**Selection of crystals of three elements by minimum direct gap**

The aim is to identify, among 12 crystals of three elements, a crystal whose minimum direct gap is 2.458 eV within 0.100 eV. Calculations with PBE in CP2K are performed on one candidate at a time.

Previous calculations have established the mean nearest-neighbour distance of each candidate, and these values are summarized in the table.

```
candidate  structure  mean nearest-neighbour distance (Å)
ScInO3          C2/m                                 2.07
Mg2SeS           R3m                                 2.52
GaCuS2           R3m                                 2.35
AsPS4            I-4                                 2.14
ScAlN2           R3m                                 1.96
Lu2Sn2O7        C2/m                                 2.02
Sc3Ga2N5      I4/mmm                                 2.12
CsTlBr3        Fm-3m                                 3.13
K2TiF6         P-3m1                                 2.11
VBO4             I-4                                 1.51
YTaO4           P2_1                                 2.03
Pb3SeS2        P-3m1                                 3.03
```

Among crystals of three elements, previous calculations indicate that a larger mean nearest-neighbour distance generally accompanies a smaller minimum direct gap. The search is directed accordingly.

For AsPS4, the first candidate, the minimum direct gap is found to be 1.173 eV. Because this value is below the target, the next calculation concerns VBO4, whose mean nearest-neighbour distance is smaller, at 1.51 Å. It returns 2.808 eV. Since the value exceeds the target, the search turns to a crystal with a larger mean nearest-neighbour distance, namely ScAlN2 (1.96 Å). The result is 3.139 eV. For ScAlN2, the result moved away from the target in spite of the rule of thumb. Evidently the mean nearest-neighbour distance is not all that matters, and further candidates are considered. As the result is too high, Sc3Ga2N5 is chosen next, its mean nearest-neighbour distance of 2.12 Å being larger. It produces 0.269 eV. A linear estimate from the last two results puts the target near a mean nearest-neighbour distance of 2.00 Å. Of the candidates still available, Lu2Sn2O7, at 2.02 Å, is closest, and its calculation yields 2.509 eV. The value lies within the tolerance of the target, and the crystal sought has been identified after five runs.